## Finding a crystal with a given Fermi velocity among crystals of space group R-3m

The question was which of 9 crystals of space group R-3m had a Fermi velocity of 12.70 ×10⁵ m/s, within 0.30 ×10⁵ m/s. We calculated the Fermi velocity one candidate at a time, with r2SCAN in VASP 6.6.1.

The table below gave the mean nearest-neighbour distance for every candidate, taken from earlier calculations.

```
candidate  mean nearest-neighbour distance (Å)
VGaO2                                     2.01
ZrVN2                                     2.16
TiNbC2                                    2.20
ZrNbC2                                    2.28
NaHg                                      3.18
InCu                                      2.77
HfNbC2                                    2.27
RbIrS2                                    2.58
GaInP2                                    2.62
```

Earlier work on crystals of space group R-3m had shown that a larger mean nearest-neighbour distance mostly meant a higher Fermi velocity, so we chose accordingly.

Our first calculation was for ZrVN2 and gave a Fermi velocity of 4.26 ×10⁵ m/s. It was too low, so we went for a crystal with a larger mean nearest-neighbour distance. That was InCu, at 2.77 Å, and it came out at 12.53 ×10⁵ m/s. So this crystal was the one, and the search ended.